# Dependence of the band gap of AsSI (Pnma) on biaxial strain in the (001) plane

The biaxial strain in the (001) plane at which the band gap of AsSI (Pnma) reaches 2.254 eV, within 0.006 eV, is determined from GLLB-SC calculations performed with GPAW 26.7.0. Structural relaxation was performed separately, using r2SCAN+D3(BJ), before the properties were computed. Only the settings -2, -1, 0, +1 and +2 % were accessible to the calculations.

An initial run at +1 % yields 2.284 eV.
This exceeds the target, and with only one run available the direction of change is unknown. A run at +2 % gives 2.304 eV.
The last step went in the wrong direction, so 0 %, on the other side, is tried next, giving 2.257 eV.
The target of 2.254 eV is thus met at 0 %, with 2.257 eV, after three runs.